**Maximum atomic spin moment of MnFeCoNi (P4mm) as a function of share of Fe replaced by Cu**

Aim: to find the share of Fe replaced by Cu at which the maximum atomic spin moment of MnFeCoNi (P4mm) reaches 2.486 μB, within 0.040 μB. Method: PBE calculations in the unnamed plane-wave code. The protocol allows calculations at 0, 25, 50, 75 and 100 % and at no intermediate or further settings.

Starting at 75 %, the calculation yields 2.827 μB.

The value exceeds the target, and one run does not show which way to go, so 100 % is tried next. It gives 2.475 μB. The result agrees with the target of 2.486 μB to within the tolerance, so the search is complete after two runs.